**Finding the pressure that gives VPt (Pmma) a chosen density**

The task is to find the pressure at which VPt (Pmma) has a density of 14.589 g/cm³. A result within 0.030 g/cm³ counts. We use r2SCAN in GPAW. Keep in mind that we cannot pick any setting we like. Runs exist for 0, 2.5, 5 and 10 GPa and nothing else.

We start at 0 GPa. The result is 14.433 g/cm³. Physics tells us that pressure raises the density. The value is too low, so we step to 2.5 GPa. The result is 14.574 g/cm³. This is within the tolerance, and the search ends. In total we made two runs.